**Searching crystals of space group R-3m for a wanted volume per atom**

Which of 13 crystals of space group R-3m has a volume per atom of 13.746 Å³, within 0.500 Å³? We calculate the volume per atom for one candidate at a time with PBE in Quantum ESPRESSO.

We already know the mean atomic mass of each candidate, collected in the table below.

| candidate | mean atomic mass (u) |
|---|---|
| ZrHgN2 | 80 |
| Li2MgMn3O8 | 24 |
| CdAu4 | 180 |
| V2MoB6 | 29 |
| RbNaF2 | 37 |
| LiCo7O8 | 34 |
| KTiS2 | 38 |
| TaSiC2 | 58 |
| In2PCl | 74 |
| ZrAlC2 | 36 |
| Zr2Ti4NbN7 | 40 |
| Ti2PN | 35 |
| NiPt | 127 |

For crystals of space group R-3m, a higher mean atomic mass has mostly gone along with a larger volume per atom in earlier results. That trend guides which candidate to try.

Our first calculation, for CdAu4, yields 18.427 Å³.

Too high, so a lower mean atomic mass is called for. The next choice is NiPt, at 127 u, and it yields 13.576 Å³.

It therefore matches the target of 13.746 Å³, and the search is complete.